We set out to find which pressure gives HfAl (Cmcm) a lattice parameter c of 4.117 Å, within 0.008 Å, by calculating with r2SCAN in VASP. The calculations can only be run at a fixed set of settings, however: 0, 5, 10, 15 and 20 GPa.

Starting at 5 GPa, we obtain 4.222 Å. So far the value is too high. Since pressure usually shortens the lattice parameters, the next setting to try is 15 GPa, which gives 4.146 Å. A straight line through the last two runs reaches the target at about 18.8 GPa. The nearest available setting is 20 GPa, which gives 4.112 Å. The result is within the tolerance, so the search finishes after three runs.